**Ga2S3 (Cc): strain along [010] under uniaxial stress for a specified minimum optical phonon frequency**

For Ga2S3 (Cc), the strain along [010] under uniaxial stress giving a minimum optical phonon frequency of 72.8 cm⁻¹, within 1.0 cm⁻¹, is located through PET-OMat-S calculations in UPET. Runs are possible only at -1.5, -1, -0.5 and 0 %.

A first calculation at 0 % yields 76.4 cm⁻¹. The first run already used a setting at the end of the range, and its value came out too high. That leaves only the settings on one side of it, so the next run uses -0.5 %. It gives 75.6 cm⁻¹. The trend is correct but the target is not reached. At -1.5 %: 15.2 cm⁻¹. The runs at -1.5 % and -0.5 % bracket the target. At -1 %, between them, the result is 73.2 cm⁻¹. This is close enough to 72.8 cm⁻¹. The search is complete.